# Which biaxial strain in the (100) plane brings the mean nearest-neighbour distance of W2MoSi6 (C222) to a set value?

At which biaxial strain in the (100) plane does the mean nearest-neighbour distance of W2MoSi6 (C222) reach 2.53 Å, within 0.01 Å? You answer this with PBEsol calculations in VASP 6.6.1. Only the settings -1.2, 0, +1.2 and +2.4 % are available for runs.

Run one uses +1.2 % and returns 2.58 Å.

So far the result is too high. We know that stretching a crystal usually moves its atoms apart. This tells us which side to search, and the next run uses 0 %, which gives 2.56 Å.

From a linear estimate, the target lies at about -1.8 %. You run the nearest setting, -1.2 %, which gives 2.53 Å.

With this result the search is complete.

For reference, the table below repeats each run from this section in the order in which it was performed.

```
strain (%)  mean nearest-neighbour distance (Å)
1.2                                        2.58
0                                          2.56
-1.2                                       2.53
```